Goal: find the share of Ti replaced by Sn that gives TiSeS (single layer) a lattice parameter a of 3.727 Å, to within 0.010 Å. Method: SevenNet-l3i5 in SevenNet 0.13.0. The available settings are 0, 33.3, 66.7 and 100 %. No other values can be run.

Starting at 0 % gives 3.482 Å. As the first run was made at an end of the range and fell short, there is just one direction left to explore. Trying 33.3 % gives 3.627 Å. From the last two runs, a linear estimate gives about 56 %. The closest setting we can use is 66.7 %. This gives 3.724 Å. The result lies within the tolerance, so the search is over.